# Target surface energy in films with (11-20) faces that contain germanium: candidate search

Which of 9 films with (11-20) faces that contain germanium has a surface energy of 0.67 J/m², within 0.04 J/m²? The surface energy is calculated with MACE-MPA-0 in MACE 0.3.16 for one candidate at a time. Previously calculated mean nearest-neighbour distances of the candidates are as follows.

```
candidate          crystal structure    film  mean nearest-neighbour distance (Å)
Si3Ge5C2(11-20)                  R3m   5.4 Å                               2.0876
Ge3Sn2C(11-20)                  P3m1   3.9 Å                               2.2451
Al2Ga2PdGe(11-20)                R3m   8.6 Å                               2.5428
Si3GeSnC3(11-20)                 R3m   8.4 Å                               1.9740
SiGe2Pb(11-20)                  P3m1   6.3 Å                               2.4847
MgGeN2(11-20)                   P3m1  16.0 Å                               1.8803
Ge2SnTeSe2(11-20)               P3m1   4.2 Å                               2.6711
Ti2NiPtGe2(11-20)                R3m   8.1 Å                               2.4356
HgGeSb2(11-20)                   R3m   4.5 Å                               2.6883
```

The choice relies on earlier results for films with (11-20) faces that contain germanium: where the mean nearest-neighbour distance is larger, the surface energy is mostly lower. First candidate: HgGeSb2(11-20). Its surface energy is 0.19 J/m². The value is too low. Ti2NiPtGe2(11-20), with a smaller mean nearest-neighbour distance of 2.4356 Å, comes next and gives 1.66 J/m². From a straight line through the last two points, the target corresponds to a mean nearest-neighbour distance of about 2.6058 Å. Al2Ga2PdGe(11-20), at 2.5428 Å, comes nearest among those left and yields 0.68 J/m². Al2Ga2PdGe(11-20) meets the target of 0.67 J/m² with 0.68 J/m², after three runs.